For GaBP2 (P3m1), the biaxial strain in the (0001) plane is varied until the band gap comes within 0.02 eV of 0.44 eV. All runs use PBEsol in Quantum ESPRESSO 7.5. No setting other than -2, 0, +1 and +2 % is open for a run.

At 0 %, the first result is 0.23 eV. Too low. A single run cannot show the direction, so +1 % is tried next. It gives 0.34 eV. By a straight line through the last two results, the target lies at about +1.9 %. +2 % is the nearest setting that can be used. It gives 0.43 eV. That is within the allowed distance from 0.44 eV. The search is complete.